At which pressure does the volume per atom of Ga2GeTe4 (R-3m) come to 26.0 Å³, within 0.1 Å³? Calculations with r2SCAN+D3(BJ), carried out in VASP, are used to answer this. Only the settings 0, 1.5, 3 and 4.5 GPa are available for the runs.

Starting at 0 GPa, the calculation gives 27.2 Å³.

With the value too high, the choice of the next setting follows from physics: pressure lowers the volume per atom. The run at 1.5 GPa gives 26.0 Å³. This lies within the tolerance of the target value, and no further runs are needed.